**Finding a crystal with a given density among crystals that contain tantalum**

I wanted to find which of 17 crystals that contain tantalum has a density of 5.6 g/cm³, within 0.3 g/cm³, calculating the density for one candidate at a time with PET-OMAD-S in UPET. For every candidate, the mean atomic mass was known beforehand. It is listed below.

```
candidate       structure  mean atomic mass (u)
TaPd2              I4/mmm                   131
TiTaAlW             F-43m                   110
Ta3VC4               Pmmm                    80
Ti2TaPd3Ge3          Amm2                    90
Ti7TaSi8             Pmmm                    46
ScTaPb2S6            Pmma                    83
Ta3PC2                R32                   100
HfTaSi4              F222                    79
HfTi2Ta2NbN6         Pmm2                    68
LiTaO3               Cmcm                    47
Ta3MoS6                R3                    83
TaAgO3               R-3c                    67
HfTaWC3              I4mm                    97
TaCo2Ru            P4/mmm                   100
TaC           zinc blende                    96
TaAlCu               Amm2                    90
TaNb3CN3             P4mm                    64
```

To choose among the candidates, I rely on earlier results for crystals that contain tantalum, which show that those with a higher mean atomic mass mostly have a higher density. Starting candidate: Ta3MoS6, result 8.1 g/cm³. The result is above the target. Next came TaNb3CN3, with a lower mean atomic mass of 64 u, which gave 10.0 g/cm³. For TaNb3CN3 the value moved the wrong way, so the mean atomic mass is only a rough guide. The search continued. To bring the value down, I picked Ti7TaSi8, with a lower mean atomic mass (46 u), and got 5.4 g/cm³. That matches the target of 5.6 g/cm³ within the tolerance, so this is the crystal I was after.